Which of 11 crystals that contain cadmium reaches an elastic constant C11 of 60 GPa, within 2 GPa? To answer this, I computed the elastic constant C11 of one candidate at a time with PET-OMAD-S in UPET 0.3.1.

Earlier calculations provide the volume per atom for each of the candidates. These values are collected in the table below.

```
candidate	volume per atom (Å³)
ZnCd2TeSe2 (P3m1)	28.1
CaCd2Sb2 (P-3m1)	27.8
CdZnS2 (R3m)	21.9
Cd7Se2S5 (I-4m2)	25.7
ZnCdTe2 (P-4m2)	31.0
MgCdSeS (P3m1)	25.4
CdHgTeSe (R3m)	31.4
CdAg2GeTe4 (I-42m)	31.4
Mg4CdS5 (R3m)	23.0
Zn2CdSn3Se3S3 (P31m)	27.9
Zn3CdSe3S (R3m)	22.9
```

For crystals that contain cadmium, previous results indicate that the elastic constant C11 is mostly lower when the volume per atom is larger. This guided my selection.

1. My first calculation was for MgCdSeS, giving 74 GPa.
2. This is too high, so I turned to a crystal with a larger volume per atom: ZnCd2TeSe2, whose volume per atom is 28.1 Å³. It gave 78 GPa.
3. For ZnCd2TeSe2 the value moved away from the target rather than toward it. The volume per atom therefore does not account for everything, but I kept using it as a guide. With the result too high, I selected CdAg2GeTe4, which has a larger volume per atom of 31.4 Å³. It yielded 59 GPa.

This agrees with 60 GPa within the tolerance, so no further candidates needed to be examined.